Screening of crystals with the rock-salt structure for minimum direct gap

For 8 crystals with the rock-salt structure, the question is which one reaches a minimum direct gap of 4.560 eV within 0.100 eV. One candidate after another is calculated with LDA, using FLEUR. The calculations start from structures previously relaxed with PBE.

The table below gives the mean atomic mass of each candidate, which is available in advance.

```json
[
  {"candidate": "LiI", "mean atomic mass (u)": 66.9},
  {"candidate": "RbCl", "mean atomic mass (u)": 60.5},
  {"candidate": "AlN", "mean atomic mass (u)": 20.5},
  {"candidate": "GaN", "mean atomic mass (u)": 41.9},
  {"candidate": "PbS", "mean atomic mass (u)": 119.6},
  {"candidate": "CaO", "mean atomic mass (u)": 28.0},
  {"candidate": "SrO", "mean atomic mass (u)": 51.8},
  {"candidate": "BaS", "mean atomic mass (u)": 84.7}
]
```

Among crystals with the rock-salt structure, a higher mean atomic mass has mostly gone with a smaller minimum direct gap in earlier results. The choice of candidate follows this.

The first candidate is AlN, with a calculated minimum direct gap of 5.395 eV.

Since the result exceeds the target, the next candidate is GaN, with a higher mean atomic mass of 41.9 u. Its result is 2.400 eV.

A straight line through the last two results places the target at a mean atomic mass of about 26.5 u. Of the remaining candidates, CaO comes closest (28.0 u), and it gives 3.868 eV.

The search ended without a match. Based on the results gathered and the rule that guided the search, the wanted crystal was expected to have a mean atomic mass between 20.5 u and 28.0 u, yet none of the untried candidates fell within that range. The closest result was that of CaO, at 3.868 eV.